We want to find the strain along [110] under uniaxial stress that brings the volume per atom of ZnSe (zinc blende) to 22.805 Å³, with a tolerance of 0.010 Å³, using r2SCAN calculations in the unnamed code. Only the settings 0, +0.75, +1.5 and +2.25 % are open to calculation, so the search proceeds over this list alone.

We begin at 0 % and obtain 22.731 Å³. So far the value is too low. Since stretching a crystal usually gives it more volume, the next setting should lie on the side that corrects this, and we therefore try +1.5 %, which gives 22.869 Å³.

A straight line through the last two runs reaches the target at about +0.80 %. The nearest available setting is +0.75 %, and it gives 22.801 Å³. The result is within the tolerance of the target, so we stop here, having made three runs.